# A search among crystals that contain lead for a chosen minimum direct gap

Calculations in GPAW 26.7.0 with SCAN give the minimum direct gap of one candidate at a time. The search covers 12 crystals that contain lead. The target is 2.71 eV, within 0.10 eV. Structure relaxation was done separately, with PBE.

Each candidate comes with a known mean atomic mass:

<table>
<tr><th>candidate</th><th>structure</th><th>mean atomic mass (u)</th></tr>
<tr><td>HfPbO3</td><td>cubic perovskite</td><td>87</td></tr>
<tr><td>SnPb2SeS2</td><td>Cm</td><td>113</td></tr>
<tr><td>Cs2SnPbI6</td><td>P4/mmm</td><td>135</td></tr>
<tr><td>Pb2SeS</td><td>R3m</td><td>131</td></tr>
<tr><td>LiLaHf3PbO9</td><td>P3m1</td><td>69</td></tr>
<tr><td>Cd3PbTe2Se2</td><td>Pm</td><td>120</td></tr>
<tr><td>PbTiO3</td><td>cubic perovskite</td><td>61</td></tr>
<tr><td>Pb2SeS</td><td>R-3m</td><td>131</td></tr>
<tr><td>CdPbTeSe</td><td>P3m1</td><td>132</td></tr>
<tr><td>PbZrO3</td><td>cubic perovskite</td><td>69</td></tr>
<tr><td>CdPbTe2</td><td>P3m1</td><td>144</td></tr>
<tr><td>PbZrO3</td><td>Amm2</td><td>69</td></tr>
</table>

The choice is guided by earlier results. In crystals that contain lead, a higher mean atomic mass mostly comes with a smaller minimum direct gap. First up: Pb2SeS (R-3m), with a minimum direct gap of 0.66 eV. The value is below the target. Next is LiLaHf3PbO9, with a lower mean atomic mass of 69 u. It gives 4.21 eV. Linear estimate: mean atomic mass near 95 u. Of the remaining crystals, HfPbO3 is closest (87 u). The calculation gives 2.77 eV. The result matches 2.71 eV within the tolerance. The search among the crystals stops here.